For MgZn3S4 (P3m1), we search for the biaxial strain in the (0001) plane that gives a minimum direct gap of 2.241 eV within 0.003 eV, calculating each setting with PBEsol in the unnamed plane-wave code. Keep in mind that calculations are available only at -1.5, -0.75, 0, +0.75 and +1.5 %, so the answer has to be one of these settings.

The calculation at 0 % comes out at 2.217 eV. Since the result lies below the target and a single run shows no trend, we add a run at -0.75 %. It gives 2.233 eV. Since the last step helped but did not reach the target, we push on to -1.5 % and get 2.240 eV. That is within the tolerance, which ends the search after three runs.

Below, the runs described above are listed in the order in which they were carried out.

```
strain (%)  minimum direct gap (eV)
0                             2.217
-0.75                         2.233
-1.5                          2.240
```